# Search among crystals that contain indium for a target minimum direct gap

The minimum direct gap was to come to 2.71 eV, within 0.10 eV, for one of 9 crystals that contain indium. The candidates were calculated singly with HSE06 in the unnamed code. The table below lists the formation energy of each candidate, taken from earlier calculations.

```
candidate          formation energy (eV/atom)
YSc3InN5 (Imm2)                       -1.5242
InAuO2 (P6_3/mmc)                     -0.9986
ScGa2InS6 (Imm2)                      -0.9711
Li2InBS4 (I-4)                        -0.9591
InCuSe2 (I-42d)                       -0.5960
K2GaInS4 (I-4)                        -1.0884
InAgSe2 (I-42d)                       -0.5520
AlGaIn2P4 (R3m)                       -0.4488
La2ScInO6 (R-3)                       -3.1110
```

Among crystals that contain indium, earlier results had shown that the minimum direct gap was mostly smaller where the formation energy was higher. The candidates were picked with this in mind.

InCuSe2 came first and gave a minimum direct gap of 0.84 eV.

The result was too low. Next came YSc3InN5, with a lower formation energy of -1.5242 eV/atom, which gave 1.77 eV.

Since the value fell short of the target, La2ScInO6, with its lower formation energy of -3.1110 eV/atom, was taken next, giving 6.14 eV.

Across three runs, the best result was 1.77 eV, obtained for YSc3InN5. The results and the rule guiding the search indicated that the wanted crystal should have a formation energy between -3.1110 eV/atom and -1.5242 eV/atom. Since no untried candidate lay in that range, the search was ended there.